To find the biaxial strain in the (110) plane at which the mean nearest-neighbour distance of CsRb2ScF6 (I4/m) comes to 2.2337 Å, give or take 0.0020 Å, I did a series of PBEsol runs in VASP 6.6.1. Runs are possible at -2.4, -1.2, 0, +1.2 and +2.4 % and at no other settings.

First run: 0 %, result 2.2636 Å. The result so far is too high. Since stretching a crystal usually moves its atoms apart, I moved to -2.4 %, which gives 2.2348 Å. This lies within the tolerance, which ends the search after two runs.